This entry records a search among 11 crystals that contain caesium for one with a formation energy of −0.793 eV/atom, within 0.050 eV/atom. Candidates are calculated one after another with PBEsol, using VASP 6.6.1.

Each candidate's mean atomic mass is available beforehand and is given in the table.

```
candidate           mean atomic mass (u)
CsZnSb (P-6m2)                       107
Cs3HoBr6 (Fm-3m)                     104
CsKS3 (Cmc2_1)                        54
Cs2NaBiCl6 (Fm-3m)                    71
Cs2MnH3F3 (Fmm2)                      42
Cs2Te3 (Cmc2_1)                      130
Cs5AgTe3 (P-62m)                     128
CsRbMnF6 (F-43m)                      43
CsBr (rock salt)                     106
Cs2HgS (Heusler)                     125
Cs2GePbCl6 (Fm-3m)                    76
```

Candidates are picked using a trend seen in earlier results for crystals that contain caesium, where a higher mean atomic mass mostly goes with a higher formation energy.

1. The first candidate is CsRbMnF6, with a formation energy of −2.726 eV/atom.
2. This is too low, so a crystal with a higher mean atomic mass is tried next: Cs2Te3, whose mean atomic mass is 130 u. It gives −0.751 eV/atom.

With this result the crystal sought has been found, and the search ends.